For AlInAs2 (P3m1), I want to know at which biaxial strain in the (11-20) plane the band gap equals 0.51 eV to within 0.01 eV. I run FLEUR with PBEsol at a series of settings to find out. The starting point was a set of structures relaxed earlier with HSE06. I have set up calculations at -3, -2, -1 and 0 % only. Settings between these values are not possible.

My first calculation was at -3 %. The result is 0.67 eV. Since the first value, taken at one end of the available settings, was too high, the remaining candidates all lie on a single side. Next comes -1 %, and it gives 0.57 eV. From a straight line through the two most recent points, the target should be near +0.2 %. Running at 0 %, the closest available setting, gives 0.51 eV. This result lies within the tolerance, and I ended the search at this point.